The question for Y2SO2 (P-3m1) is at which biaxial strain in the (11-20) plane its volume per atom reaches 16.790 Å³, within 0.030 Å³. We answer it with PBE calculations in VASP 6.6.1. We can run the calculation at -1, 0, +1 and +2 %, but not at settings between these values.

At 0 %, the starting point, the result is 16.590 Å³. Our current value was too low. Physics helps here: stretching a crystal usually gives it more volume. That fixes the side of the next setting, +1 %, and the run there gave 16.792 Å³.

The value is within the tolerance, and we stopped the search at this point, after two runs in total. Interpolated between the calculated points, the value 16.790 Å³ is reached at roughly +0.99 %.